At what biaxial strain in its plane does the mean nearest-neighbour distance of PdPtS4 (single layer) come to 2.375 Å? A result within 0.002 Å is accepted, and each run is made with PBEsol in GPAW 26.7.0. The settings at which a calculation may be performed are restricted to -3, -1.5, 0, +1.5 and +3 %.

The first run, at −3 %, gives 2.357 Å.

It is known that stretching a crystal usually moves its atoms apart. With the current value too low, the setting is therefore moved to 0 %, and 2.374 Å is obtained. This value is accepted, as it lies within the tolerance of the target.